Target: a lattice parameter a of 3.190 Å for Mo (bcc), within 0.001 Å. Setting varied: share of Mo replaced by Pb. Method: PET-OMat-S in UPET. Only the settings 0, 1.85, 3.12 and 6.25 % can be used here, so any value in between has to be judged from these runs.

A first calculation at 3.12 % returns 3.175 Å. That is too low, and a single run does not tell us which way to move. A second run at 0 % gives 3.161 Å. The last two runs suggest, by a straight line, a setting of about 6.5 %. At 6.25 %, the closest available, the result is 3.190 Å. This falls inside the tolerance, so no further runs are needed. In total the search took three runs.